# Search among crystals that contain zinc for a given longitudinal speed of sound

Which of 11 crystals that contain zinc has a longitudinal speed of sound of 5.241 km/s within 0.060 km/s? Longitudinal speed of sound is calculated one candidate at a time with r2SCAN in the unnamed code.

Known volumes per atom of the candidates, taken from earlier calculations, are listed below.

| candidate | structure | volume per atom (Å³) |
|---|---|---|
| Zn2TeSe | R3m | 25.62 |
| ZnGa2CdCu2S6 | P1 | 19.79 |
| Li4Zn4As3P | P-43m | 16.72 |
| Mg2Zn3CdO6 | R3 | 12.44 |
| HfZn2Ga | P4/mmm | 16.00 |
| Ac2ZnHg | Heusler | 31.42 |
| Zn2CdO3 | P6_3mc | 13.17 |
| ZnCdO2 | R-3m | 11.31 |
| ZnSnO3 | C2/m | 12.20 |
| Zn2Ge2Sb3P | C2 | 26.06 |
| ZnCd3O4 | P-43m | 15.03 |

Previous results for crystals that contain zinc mostly pair a larger volume per atom with a lower longitudinal speed of sound, and candidates are chosen accordingly. ZnSnO3 first. Its longitudinal speed of sound comes out as 5.721 km/s. The value is above the target, so the next candidate has a larger volume per atom. This is HfZn2Ga (16.00 Å³), which gives 4.715 km/s. Linear estimate: volume per atom of about 14.01 Å³. Closest remaining candidate Zn2CdO3 (13.17 Å³) gives 5.230 km/s. Match found after three runs: this crystal meets 5.241 km/s within tolerance.